A search over the strain along [001] under uniaxial stress for the volume per atom of YScAl4N6 (Pm)

The volume per atom of YScAl4N6 (Pm) depends on the strain along [001] under uniaxial stress, and the task is to find the setting at which it equals 9.856 Å³ within 0.010 Å³. All calculations use PBEsol in VASP. It should be kept in mind that the runs are restricted to the settings -1.2, 0, +1.2 and +2.4 %.

Starting at 0 %, the calculation returns 9.941 Å³. Stretching a crystal usually gives it more volume, as is known from physics. With the current value too high, this fixes the side on which the next setting lies, and −1.2 % was therefore run. Its result was 9.862 Å³. The value now agrees with the target of 9.856 Å³ within the tolerance, and the search is complete after two runs.